The aim here is a volume per atom of 26.4 Å³ for Si6Ge3Sn7 (Pm), accurate to 0.1 Å³, and the setting to vary is the biaxial strain in the (010) plane. All runs use r2SCAN in VASP 6.6.1. The calculations are limited to a fixed set of settings, namely -1.5, 0, +1.5 and +3 %, and no values in between are available.

A first run at +3 % yields 27.8 Å³.
The value so far is too high. Since stretching a crystal usually gives it more volume, the next setting should lie on the side this indicates, and so we take +1.5 %, which gives 27.3 Å³.
The straight line through the two most recent results crosses the target close to -1.2 %. So we run at -1.5 %, the nearest setting, and get 26.2 Å³.
The target is enclosed by the runs at -1.5 % and +1.5 %. A run at 0 %, between the two, gives 26.7 Å³.
No setting delivers a result within the tolerance. The target of 26.4 Å³ is bracketed by the adjacent settings -1.5 % and 0 %, but neither one is close enough. We therefore report -1.5 %, with 26.2 Å³, as the nearest, and note that a linear estimate puts the target at about -0.9 %.